I looked for the share of Sn replaced by Nb at which the volume per atom of SnS2 (CdI2 type) reaches 20.28 Å³, within 0.20 Å³, by calculating it with optPBE-vdW in VASP. Only 0, 25, 50, 75 and 100 % can be used as settings.

At 75 %, the first calculation yields 21.96 Å³. The value is too high. Since one run alone does not indicate the direction, I tried 100 % next and obtained 20.16 Å³. This falls within the tolerance, which ends the search after two runs. Interpolated between the calculated points, the setting for exactly 20.28 Å³ is roughly 98.3 %.